# Tuning the band gap of CaSe (rock salt) through the thickness of a film with (001) faces

For CaSe (rock salt), the thickness of a film with (001) faces is varied until the band gap reaches 2.742 eV within 0.020 eV. Each run is an r2SCAN calculation in GPAW. At present, the runs are limited to 5.9, 8.8, 11.8 and 14.7 Å.

A first calculation at 5.9 Å yields 2.950 eV. With the first run at an extreme setting and a result above the target, there is no room to go further out. The search continues with 11.8 Å and obtains 2.693 eV. Results at 5.9 Å and 11.8 Å lie on either side of the target, so 8.8 Å, lying between them, is next. It gives 2.749 eV. Since this lies within the tolerance of the target, no further runs are needed.